This memo sets out a search among 8 sheets that contain tin for an electron affinity of 3.43 eV within 0.07 eV, calculating one candidate at a time with rVV10 in VASP 6.6.1. The band gap of each candidate is known from earlier calculations and is listed below.

| candidate | form | band gap (eV) |
|---|---|---|
| GeSnSb4Se8 | 2 layers | 0.240 |
| SnS | 3 layers | 1.129 |
| SnS2 | 4 layers | 1.188 |
| PtSnSe4 | 2 layers | 0.648 |
| SnO | 4 layers | 1.679 |
| SnSb2Te4 | single layer | 0.633 |
| GeSnI2Br2 | 3 layers | 1.583 |
| GeSnF4 | 2 layers | 3.790 |

In sheets that contain tin, earlier calculations show the electron affinity tending to be smaller when the band gap is larger. Candidates are chosen with this in mind. First candidate: SnSb2Te4, giving an electron affinity of 4.48 eV. The value exceeds the target. We therefore moved to GeSnI2Br2, whose band gap is larger at 1.583 eV, and obtained 4.45 eV. Since the value is too high, the search moves to a larger band gap and takes SnO (1.679 eV), which yields 3.39 eV. This crystal fits the target, and the search stops here.